We are looking for a volume per atom of 19.2 Å³, within 0.6 Å³, among 11 crystals of space group I2_12_12_1. The volume per atom is calculated for one crystal at a time, with PBEsol in Quantum ESPRESSO.

Each candidate's mean atomic mass is known in advance and listed here.

```
candidate    mean atomic mass (u)
GaInAsP                        73
MgZnSiO4                       26
LaZrNO2                        55
GaCuPCl                        50
ZnSiSbAs                       73
GaInSbAs                       95
MgSiSbAs                       62
LaHfNO2                        73
LaTiNO2                        47
InCuPCl                        61
Ga3CuAsPTe2                    79
```

Earlier results for crystals of space group I2_12_12_1 show that those with a higher mean atomic mass mostly have a larger volume per atom. We use this to guide the choice.

First up is InCuPCl, with a result of 22.6 Å³.

Since the result exceeds the target, the next candidate has a lower mean atomic mass. This is GaCuPCl (50 u), which gives 20.1 Å³.

A linear estimate from the last two results suggests a mean atomic mass of roughly 46 u. We take LaTiNO2, whose mean atomic mass of 47 u is nearest, and get 12.1 Å³.

At this point the exercise has a clear outcome. Following the rule, the wanted crystal should have a mean atomic mass from 47 u to 50 u, but no untried candidate lies in that interval. Of the crystals we did compute, GaCuPCl came nearest, with 20.1 Å³. In all, the search took three runs.